Runs with r2SCAN in GPAW are used to find the biaxial strain in the (111) plane at which NaBr (rock salt) has a volume per atom of 26.68 Å³, to within 0.05 Å³. Calculations are available only at the following settings: 0, +1, +2 and +3 %.

The search begins at 0 %, which gives 26.36 Å³. Because stretching a crystal usually gives it more volume, a value that is too low points the search towards +1 %, where the result is 26.66 Å³. The result agrees with the target of 26.68 Å³ within the tolerance, so the search stops here.